Target volume per atom of MnS (rock salt) by varying the pressure

Question: which pressure gives MnS (rock salt) a volume per atom of 14.73 Å³, to within 0.20 Å³? Runs with VASP at the PBE level settle it. Runs are available only at 0, 3, 6 and 12 GPa.

At 6 GPa, the starting value is 15.20 Å³. 12 GPa is run next, because the value is too high and pressure lowers the volume per atom. It gives 13.99 Å³. The target of 14.73 Å³ falls between the results for 6 GPa and 12 GPa, two adjacent settings, and neither result is within tolerance. So no setting fits. The closest is 6 GPa (15.20 Å³), and a straight line between the two meets the target at roughly 8.3 GPa.